Which of 10 crystals of space group P4/mmm that contain phosphorus has an elastic constant C12 of 176.5 GPa, within 7.0 GPa? We compute the elastic constant C12 one candidate at a time with PBEsol in the unnamed plane-wave code. Earlier calculations give the formation energy of each candidate:

| candidate | formation energy (eV/atom) |
|---|---|
| Cs2AuPCl6 | -1.108 |
| BaSrPCl | -1.649 |
| HfTiPC | -0.711 |
| GaNi5P | -0.496 |
| GaRh5P | -0.433 |
| ZrZn4As2P2 | -0.272 |
| Li5MoP2N | -0.498 |
| MgZr2P3Cl | -1.074 |
| TaNbP2 | -0.603 |
| Cs2AuPBr6 | -1.006 |

Earlier results show that, for crystals of space group P4/mmm that contain phosphorus, the elastic constant C12 is mostly higher when the formation energy is higher. This guides which candidate comes next. Starting with Cs2AuPCl6, the elastic constant C12 comes out as 31.6 GPa. Too low. Next is GaRh5P, with the higher formation energy of -0.433 eV/atom, giving 194.9 GPa. By a straight line through the last two results, the target lies at a formation energy of about -0.509 eV/atom. The closest remaining crystal, Li5MoP2N (-0.498 eV/atom), gives 60.8 GPa. Below the target, hence GaNi5P next, whose formation energy of -0.496 eV/atom is higher. Result: 163.6 GPa. No untried candidate has a formation energy between -0.496 eV/atom and -0.433 eV/atom, the range indicated by the results and the search rule. The search therefore ends after four runs without a match, with GaNi5P closest at 163.6 GPa.